Question: which of 8 crystals that contain silicon has a shear modulus of 69.2 GPa, within 3.0 GPa? The shear modulus is calculated for one candidate at a time with rigid-ion Morse in LAMMPS 22 Jul 2025. Earlier calculations give the volume per atom for every candidate, as listed below.

| candidate | structure | volume per atom (Å³) |
|---|---|---|
| Sc2Si2O7 | C2/m | 11.66 |
| Si3GeO8 | C2 | 14.49 |
| Mg4SiGeO8 | I-4 | 12.01 |
| ZnSiO3 | R3c | 8.85 |
| ZrSiGeSnO8 | Pmmm | 10.68 |
| Mg4SiSnO8 | P2/m | 10.27 |
| SiGe2SnO8 | P2 | 9.82 |
| Mg3SiO5 | P4/nmm | 10.70 |

Among crystals that contain silicon, a larger volume per atom has mostly gone with a lower shear modulus in earlier results, and the search uses this as a guide. A first calculation for Mg4SiGeO8 returns 33.2 GPa. With the result too low, the search moves to SiGe2SnO8, whose volume per atom is 9.82 Å³, a smaller value. It yields 103.0 GPa. Linear estimate from the last two results: a volume per atom of about 10.88 Å³. The closest candidate left is Mg3SiO5, at 10.70 Å³, which yields 71.0 GPa. The crystal meets the requirement, so no further candidates are checked. Total: three runs.